**Selecting a crystal by mean nearest-neighbour distance from crystals that contain caesium**

Among 13 crystals that contain caesium, one with a mean nearest-neighbour distance of 3.095 Å, within 0.030 Å, was sought by calculating candidates in sequence with UPET 0.3.1 and PET-OMAD-S. The following table gives the known mean atomic mass for every candidate.

```
candidate                   mean atomic mass (u)
CsKScAgCl6 (F-43m)                            54
CsLiS (P6_3/mmc)                              57
CsBiF4 (R-3m)                                 70
Cs4ClF3 (Pm-3m)                               78
Cs2ScTlCl6 (P4/mmm)                           73
CsSrCl3 (cubic perovskite)                    65
CsRb3F4 (Pm-3m)                               58
CsPbBr3 (I4/mcm)                             116
CsPbBr3 (Amm2)                               116
Cs2NaScI6 (Fm-3m)                            110
Cs2ScAsSe (P-6m2)                             93
CsHgF3 (cubic perovskite)                     78
CsS2 (I4/mmm)                                 66
```

Earlier results for crystals that contain caesium show that those with a higher mean atomic mass mostly have a larger mean nearest-neighbour distance, and I used this to guide the choice. A first calculation for CsHgF3 gave 2.473 Å. The value was too low. CsPbBr3 (I4/mcm) has a higher mean atomic mass (116 u) and gave 3.104 Å. With this result inside the tolerance, this crystal is the one sought, found after two runs.